### Which of the crystals of space group Cmcm has the wanted volume per atom

The task: among 14 crystals of space group Cmcm, find one with a volume per atom of 10.835 Å³, give or take 1.000 Å³. Each candidate is calculated separately with r2SCAN, using VASP.

We already know the mean atomic mass of every candidate, as listed below.

```
candidate	mean atomic mass (u)
Ca2AuP	77.0
CsSnI3	126.5
MgSnO3	38.2
CuAgSe	83.5
Fe3NiB2	41.3
SrPdS2O	54.8
AgBr	93.9
CaRuO3	37.8
MgSiO3	20.1
Sc3Co2Ge3	58.8
BiSbSe4	107.8
FeB	33.3
NaMg2	23.9
CaCu2Sn2	80.9
```

Earlier results for crystals of space group Cmcm show that those with a higher mean atomic mass mostly have a larger volume per atom. We use this to guide the choice.

As a first try we take AgBr. The calculated volume per atom is 23.214 Å³. Since the result exceeds the target, the next candidate has a lower mean atomic mass. This is SrPdS2O (54.8 u), which gives 18.749 Å³. That's above the target. Next is CaRuO3, whose mean atomic mass is lower at 37.8 u, and it gives 11.129 Å³. That matches the target of 10.835 Å³, so the search ends with this crystal.